**SrCa2F6 (P-3m1): setting the density by varying the biaxial strain in the (0001) plane**

For SrCa2F6 (P-3m1), the biaxial strain in the (0001) plane is sought at which the density comes to 3.70 g/cm³ (within 0.01 g/cm³). Calculations with PET-MAD-S 1.6 in UPET were used for this. Only a fixed set of settings can be used for the runs, namely -3.6, -2.4, -1.2 and 0 %.

A first calculation was made at 0 %, giving 3.61 g/cm³.

The value so far is too low. Since stretching a crystal usually lowers its density, the next run uses −2.4 %, which gives 3.70 g/cm³.

The result is close enough to the target of 3.70 g/cm³, and two runs were needed in total.